Among 14 crystals of four elements, one with a minimum direct gap of 0.679 eV, within 0.090 eV, was searched for by calculating candidates one by one with rVV10 in the unnamed plane-wave code.

Below, the candidates are listed together with their volume per atom, taken from earlier calculations.

```
candidate,structure,volume per atom (Å³)
SnBiSbS4,R3m,25.89
Sr2NbBiO6,Pmm2,17.14
WMo3Se6S2,P3m1,20.61
Ge2SnPbSe4,Pm,27.28
InBiI2Br4,P1,36.18
TaSn2BiO6,Pmm2,16.99
HfSi2GeO8,Pmm2,10.77
WMoSe3S,P3m1,20.61
Ge2Sn2Se3S,Pm,26.23
H4CSN2,P2_12_12,10.66
Sr2TiSnO6,P4/mmm,13.12
HfTa2GeO8,Pmm2,11.91
ScAl2InN4,P3m1,13.05
GeSnTeSe,R3m,29.27
```

For crystals of four elements, earlier results indicate that the minimum direct gap is mostly smaller where the volume per atom is larger. This served as a guide in the search. The first candidate, HfTa2GeO8, gives a minimum direct gap of 1.239 eV. Next, TaSn2BiO6 was chosen for its larger volume per atom of 16.99 Å³, since the previous value was too high. It yields 1.648 eV. The result for TaSn2BiO6 moved away from the target, contrary to the rule of thumb, so the volume per atom is evidently not the only factor. The search continues. With the value above the target, we turned to SnBiSbS4, whose volume per atom is larger at 25.89 Å³, giving 0.490 eV. Being too low, the value calls for a smaller volume per atom. For WMo3Se6S2, with 20.61 Å³, the result is 0.671 eV. No other candidates were needed, because this crystal meets the target of 0.679 eV within the tolerance.